## Finding the share of Ti replaced by Cr that gives Ti8CN3 (C222) a chosen density

Which share of Ti replaced by Cr yields a density of 4.9 g/cm³ (within 0.1 g/cm³) for Ti8CN3 (C222)? We answer with MACE-MPA-0 calculations in MACE 0.3.16. The set of possible settings consists of 0, 12.5, 75 and 100 % and nothing in between.

We begin with 0 %. The result is 4.7 g/cm³. The first run uses the extreme setting and gives a value that is too low. Only settings on one side remain, so the search moves to 12.5 %, which gives 4.9 g/cm³. This matches the target 4.9 g/cm³ within the tolerance, so no further run is needed. The search uses two runs.